The target for HfRe2 (P6_3/mmc) is a lattice parameter a of 5.2452 Å, within 0.0010 Å. The setting to find is the share of Hf replaced by Zr, and PBEsol calculations in GPAW are used for it. Keep in mind that runs are restricted to 0, 25, 50, 75 and 100 %.

At 25 %, the result is 5.2298 Å. That is too low. One run alone does not tell which way to go, so the next is at 50 %. It gives 5.2348 Å. Closer, but not there yet. We continue to 75 % and get 5.2397 Å. The direction is right but the step was too short. Going further, to 100 %, gives 5.2445 Å. That matches 5.2452 Å within the tolerance, so no more runs are needed.